Goal: find the pressure at which the volume per atom of Mg10GeBi (C2) reaches 20.917 Å³, within 0.100 Å³. Calculations with PBE in VASP answer this. The settings open to us are limited to 0, 1.5, 3 and 4.5 GPa.

The first run, at 0 GPa, gives 22.928 Å³. Current result too high, and pressure lowers the volume per atom, so the search moves to 3 GPa. Result: 21.454 Å³. The last two runs give a linear estimate of about 4.1 GPa. Nearest available: 4.5 GPa, with 20.868 Å³. This is within the tolerance, so the search ends.

The runs, in the sequence they were carried out:

| pressure (GPa) | volume per atom (Å³) |
|---|---|
| 0 | 22.928 |
| 3 | 21.454 |
| 4.5 | 20.868 |